Ge (P4_32_12): adjusting thickness of a hydrogen-capped film with (001) faces to reach a target band gap

This search concerns Ge (P4_32_12): which thickness of a hydrogen-capped film with (001) faces gives a band gap of 1.96 eV, within 0.09 eV? Each run is a GLLB-SC calculation in GPAW 26.7.0. Before these calculations, the structures were relaxed with PBE. We can only run the calculations at 3.6, 5.4, 7.2 and 9 Å.

The search opens with a run at 7.2 Å, which gives 2.18 eV. That is too high. One run does not show which way to go, so a second run follows at 5.4 Å. It gives 2.65 eV. Wrong direction. Going to the other side, at 9 Å, gives 1.96 eV. The result matches the target within the tolerance, so we stop here.